**The density of states near the Fermi level of crystals that contain ruthenium and the search for a target value**

Task: find which of 14 crystals that contain ruthenium has a density of states near the Fermi level of 0.330 states/eV per atom within 0.050 states/eV per atom, calculating the density of states near the Fermi level with PBEsol in SIESTA for one candidate at a time.

Candidates with their known mean atomic mass:

| candidate | mean atomic mass (u) |
|---|---|
| Sc3RuC4 (Immm) | 35 |
| Al2RuBiO6 (R3) | 46 |
| Al3NiCuRu3 (Amm2) | 63 |
| TaRu (CsCl type) | 141 |
| TiAgRhRu (F-43m) | 90 |
| Ru3As (Pm-3n) | 95 |
| Co3Ni2Ru3 (Pmm2) | 75 |
| Ta2RuN3 (P-62m) | 84 |
| TaAlRhRu (P4mm) | 103 |
| RuSn2 (I4/mcm) | 113 |
| RuSe4 (C2/m) | 83 |
| CoPdPtRu (Pmmm) | 115 |
| TiRu (CsCl type) | 74 |
| NbAgRu2 (Heusler) | 101 |

The choice is guided by earlier results for crystals that contain ruthenium: a higher mean atomic mass mostly means a higher density of states near the Fermi level.

First: Co3Ni2Ru3, giving 1.351 states/eV per atom. Too high. Next is Sc3RuC4, whose mean atomic mass is lower (35 u). Result: 0.353 states/eV per atom. So this crystal is the one sought.